AlGa3P2N2 (P3m1): volume per atom as a function of biaxial strain in the (11-20) plane

The question addressed was at what biaxial strain in the (11-20) plane the volume per atom of AlGa3P2N2 (P3m1) would be 16.5 Å³, with a tolerance of 0.1 Å³. It was answered by a series of PET-OMat-S calculations in UPET. Only the settings -2, -1, 0, +1 and +2 % were accessible to the calculations.

At 0 %, the initial calculation yielded 16.0 Å³. The current value was too low, and because stretching a crystal usually gives it more volume, the search turned to the side this implied. At +1 % the result was 16.2 Å³.

From a linear estimate based on the last two runs, the target was expected at about +2.5 %. The next run, at +2 %, gave 16.5 Å³. This value satisfied the tolerance set for the target, and the search finished after three runs in total.